The aim is to find, among 11 crystals that contain nitrogen, one with a density of 8.82 g/cm³ (tolerance 0.30 g/cm³). Each candidate is calculated in turn with PBEsol in Quantum ESPRESSO. The mean atomic mass is already known for all candidates:

| candidate | structure | mean atomic mass (u) |
|---|---|---|
| MoN2 | P-6m2 | 41.3 |
| Ta4CN | P-3 | 125.0 |
| Al2In3N5 | Imm2 | 46.8 |
| AlGa3P3N | R3m | 42.9 |
| Be3NF3 | Pm-3m | 14.0 |
| Zr2Hf2NbN5 | R-3m | 70.2 |
| ScAl2GaN4 | P3m1 | 28.1 |
| ZrHf2MoN4 | P3m1 | 75.0 |
| TiMoN2 | P-3m1 | 43.0 |
| In2PN | P-3m1 | 68.7 |
| KNaZrN2 | P-4m2 | 36.3 |

For crystals that contain nitrogen, earlier results mostly pair a higher mean atomic mass with a higher density, and this guides the search.

Starting with ScAl2GaN4, the density comes out as 4.02 g/cm³. Below the target, hence In2PN next, whose mean atomic mass of 68.7 u is higher. Result: 6.95 g/cm³. Too low. Next is ZrHf2MoN4, with the higher mean atomic mass of 75.0 u, giving 10.94 g/cm³. Since the value is too high, we pick Zr2Hf2NbN5 with its lower mean atomic mass (70.2 u) and obtain 10.26 g/cm³. After four runs, the search stops without a find. Going by the results and the search rule, the mean atomic mass should be between 68.7 u and 70.2 u, and none of the remaining candidates has a value in that range. The closest was Zr2Hf2NbN5, with 10.26 g/cm³.